At which biaxial strain in the (001) plane does the mean nearest-neighbour distance of Ba2ZrTiO6 (P4/mmm) come to 2.151 Å? The answer is found by calculations with PBEsol in VASP. A deviation of up to 0.002 Å is accepted. Calculations are restricted to the settings -3, -1.5, 0, +1.5 and +3 %.

The search starts at 0 %. The result is 2.175 Å. The value so far is too high. Since stretching a crystal usually moves its atoms apart, the next setting is taken from the side this points to. That setting is -1.5 %. It gives 2.163 Å. The last two results define a straight line. This line meets the target at about -3.0 %. The next run uses the nearest setting, -3 %, and gives 2.152 Å. The target of 2.151 Å is reached within the tolerance. The search stops after three runs.